The aim of this numerical experiment is to find, among 9 crystals that contain cobalt, one whose maximum zone-centre phonon frequency without LO shift is 245.4 cm⁻¹ within 2.0 cm⁻¹. The maximum zone-centre phonon frequency without LO shift is calculated with EAM in LAMMPS 22 Jul 2025, one candidate at a time.

The following table lists the volume per atom of each candidate, as known from earlier calculations.

| candidate | structure | volume per atom (Å³) |
|---|---|---|
| Co2NiPt | C2/m | 11.7 |
| Co3NiCu4 | C2 | 11.4 |
| Ta5Co11 | P4mm | 12.7 |
| Fe4Co3Ni | I4/mmm | 11.4 |
| CoNi2Pd | R3m | 12.2 |
| CoNi2Cu2 | R-3m | 11.3 |
| FeCo2Au4 | R-3m | 14.6 |
| Co2Cu | C2/m | 11.4 |
| FeCoNiPd | Pmm2 | 12.3 |

Since earlier results for crystals that contain cobalt show a lower maximum zone-centre phonon frequency without LO shift mostly accompanying a larger volume per atom, this relation serves as a guide in the search.

The first candidate is Co2Cu, for which the maximum zone-centre phonon frequency without LO shift comes out as 306.9 cm⁻¹. Since the result lies above the target, we turn to a crystal with a larger volume per atom, namely Ta5Co11 at 12.7 Å³. It gives 279.8 cm⁻¹. From the last two results on a straight line, the target lies at about 14.4 Å³ in volume per atom. The run on FeCo2Au4 (14.6 Å³) gives 213.3 cm⁻¹. In total, three runs were carried out, and the search ends without locating the wanted crystal. From the trend in the results and the guiding rule, its volume per atom ought to lie between 12.7 Å³ and 14.6 Å³, but the remaining candidates all fall outside this window. The nearest value found belongs to FeCo2Au4 and amounts to 213.3 cm⁻¹.